Tuning the thickness of a film with (010) faces to reach a chosen work function for Fe2Co (Fmmm)

We wanted to find the thickness of a film with (010) faces at which the work function of Fe2Co (Fmmm) came to 4.985 eV, within 0.005 eV, and answered this with PBEsol calculations in VASP. Only 4, 6, 7.9 and 9.9 Å were open to calculation, so the answer had to be chosen from among these values.

We began at 4 Å and obtained 4.904 eV.

With the first run at the end of the available range and its result too low, every remaining candidate lay on one side. We took 7.9 Å next and obtained 4.997 eV.

Since the results at 4 Å and 7.9 Å bracketed the target, we tried 6 Å, which lies between them, and obtained 4.984 eV.

With the result inside the tolerance around the target of 4.985 eV, the search finished after three runs.

The following table summarises the runs in the order in which they were done.

```
thickness (Å)  work function (eV)
4                           4.904
7.9                         4.997
6                           4.984
```